**Finding among crystals that contain selenium a crystal with a target band gap**

We searched among 14 crystals that contain selenium for one with a band gap of 2.3 eV, within 0.1 eV, calculating the band gap of one candidate at a time with HSE06 in PySCF. The calculations started from structures that had been relaxed with PBE. For every candidate, the mean atomic mass had been known beforehand. The table below gave it.

```
candidate       structure  mean atomic mass (u)
Sn2Pb2SeS3            R3m                103.37
Cd4SeS3              Amm2                 78.10
CaSe            rock salt                 59.52
Cd3HgSe4               Pm                106.71
Hg2SeS              P-4m2                128.05
Cd2Hg2Te3Se            Cm                135.97
Cd3HgSe2S2             Pm                 94.99
CdHg2Te2Se           P3m1                141.29
Cd3HgSeS3              Pm                 89.12
ZnCdSe2             P-4m2                 83.93
Zn2SeS              P-4m2                 60.45
Li2Se        antifluorite                 30.95
Cd4Te3Se            P-43m                113.93
Pb2TeSe              R-3m                155.24
```

Earlier data on crystals that contain selenium showed a higher mean atomic mass mostly paired with a smaller band gap. The next candidate was chosen with this in mind. The first candidate was Sn2Pb2SeS3, whose band gap came out as 0.4 eV. The value lay below the target, so the search moved to a lower mean atomic mass. For CaSe, with 59.52 u, the calculation gave 3.1 eV. According to a straight line through the two latest points, the target corresponded to a mean atomic mass near 72.51 u. We chose Cd4SeS3, whose mean atomic mass of 78.10 u came closest, and obtained 1.5 eV. Drawing a straight line through the last two results, we estimated that the target lay at a mean atomic mass of about 68.81 u. The closest remaining candidate was Zn2SeS (60.45 u), which gave 2.3 eV. This crystal met the target within the tolerance, and the search ended after four runs.